Finding the biaxial strain in the (0001) plane that gives Ta2NbN3 (P-62m) a chosen density

Using SIESTA 5.4.2 with PBEsol, we search for the biaxial strain in the (0001) plane at which Ta2NbN3 (P-62m) reaches a density of 13.22 g/cm³, within 0.02 g/cm³. Calculations are available only at the following settings: -1.5, -1, -0.5 and 0 %.

A first run at 0 % yields 12.91 g/cm³. The value so far is too low. Since stretching a crystal usually lowers its density, the next setting should lie on the side this indicates, so we try −1 %. It gives 13.12 g/cm³. From a straight line through the two most recent results, the target lies at about −1.48 %. So the next run is at −1.5 %, the nearest available setting. It gives 13.23 g/cm³. The search therefore ends after three runs, since the result is within the tolerance.